Search over shear strain between [0001] and [1-100] for a chosen minimum direct gap of Si3N4 (P31c)

I want to know at which shear strain between [0001] and [1-100] the minimum direct gap of Si3N4 (P31c) reaches 4.492 eV, within 0.008 eV. I answer this with PBEsol calculations in GPAW. The available runs cover 0, +1.8, +3.6 and +5.4 % and nothing in between.

The first run, at +1.8 %, gives 4.552 eV. The value is too high. With a single run I cannot tell the direction, so I make a second run at 0 %, which gives 4.583 eV. Drawing a straight line through the last two results puts the target at about +5.3 %. At +5.4 %, the nearest setting I can use, the result is 4.429 eV. From a straight line through the last two runs I expect the target near +3.2 %, so I go to +3.6 %, the closest available. The result is 4.498 eV. This result meets the target within the tolerance, and four runs were enough.

Below is the full set of runs mentioned above, from first to last.

```
strain (%)  minimum direct gap (eV)
1.8                           4.552
0                             4.583
5.4                           4.429
3.6                           4.498
```